## Tuning the Fermi velocity of MnCo2Si (Heusler) by pressure

This search aimed to find the pressure that brings the Fermi velocity of MnCo2Si (Heusler) to 5.85 ×10⁵ m/s, within 0.01 ×10⁵ m/s. All runs used r2SCAN in GPAW. All calculations started from structures that had been relaxed with PBEsol. Only the settings 0, 2.5, 5 and 7.5 GPa were available for the runs.

The search began at 2.5 GPa. The result was 5.81 ×10⁵ m/s. Too low. With only one point the direction was unclear, so we ran a second calculation at 5 GPa, which gave 5.85 ×10⁵ m/s. It lay within the tolerance, and the search stopped there.